Among 13 crystals that contain fluorine, the one with a mean nearest-neighbour distance of 2.3524 Å, within 0.0200 Å, is sought. The mean nearest-neighbour distance is calculated for one candidate at a time, with PET-MAD-S 1.6 in UPET 0.3.1. Known values of mean atomic mass are given for all candidates in the following table.

```
candidate      structure  mean atomic mass (u)
AlPbS2F           P4/mmm                 63.46
Ca2SbF              R-3m                 55.23
Hg2F           CdI2 type                140.06
Na2F3               R-3c                 20.59
Rb4TaGaF12         P-3m1                 45.58
SrCd3F8            Pm-3m                 48.07
CdF2              P3_121                 50.14
Li2CuAgF4          P-6m2                 32.66
BaMgF4            P4/mmm                 39.60
In2H2Cl3F           Fmmm                 44.63
BaHF        half-Heusler                 52.45
AgF             P6_3/mmc                 63.43
KInAg2F6           Fm-3m                 48.36
```

The choice is guided by earlier results for crystals that contain fluorine. In these, a higher mean atomic mass mostly went with a larger mean nearest-neighbour distance.

The first choice is Li2CuAgF4, with a result of 2.0985 Å.

This is too low. So a crystal with a higher mean atomic mass is taken next: AgF, with 63.43 u. It gives 2.3397 Å.

This crystal is accordingly the one looked for, and no further crystals are examined.